Problem: at which strain along [110] under uniaxial stress does the minimum optical phonon frequency of IrO2 (rutile) reach 169 cm⁻¹, within 1 cm⁻¹? We answer this with PBEsol calculations in the unnamed plane-wave code. Calculations are available only at the following settings: -3, -2, -1 and 0 %.

A first calculation at -3 % returns 164 cm⁻¹.

Since the opening run sat at an end of the available settings and fell short of the target, the search can move in one direction only. The next candidate is -2 %, which yields 169 cm⁻¹.

With this result inside the tolerance, the search ends after two runs.